Selecting from crystals that contain manganese by target elastic constant C11

One candidate at a time, the elastic constant C11 of 13 crystals that contain manganese is calculated with SevenNet-l3i5 in SevenNet until one comes to 63 GPa within 6 GPa.

Below is the volume per atom of each candidate, taken from earlier calculations.

```
candidate,structure,volume per atom (Å³)
Ba2MnHgO4,P4/mmm,18.573
ThMn2Ge2,I4/mmm,17.646
MnGaInO4,R3m,12.635
Ti2MnRu,P4/mmm,14.158
Mn3Ni3GeP2,P-6,11.866
MnZn2Cu,P4/mmm,13.231
Mn2Ni4AuSi,R-3m,12.449
MnCrS2,P4/mmm,16.155
NbMnFe4,P-6m2,12.608
BaMnCoAs2,I-4m2,20.619
Mn3Ni3BiP2,P-6,13.436
Mn2Cu2BiAs,P4mm,16.762
Mn3Zn2CdTe6,P312,24.943
```

The choice is guided by earlier results for crystals that contain manganese: where the volume per atom is larger, the elastic constant C11 is mostly lower.

Starting with NbMnFe4, the calculated elastic constant C11 is 216 GPa. Above target. Next is BaMnCoAs2, whose volume per atom is larger, at 20.619 Å³. It returns 96 GPa. Too high, so the search moves to a larger volume per atom and takes Mn3Zn2CdTe6, with 24.943 Å³. The result is 65 GPa. Close enough to 63 GPa, so this crystal is the one looked for.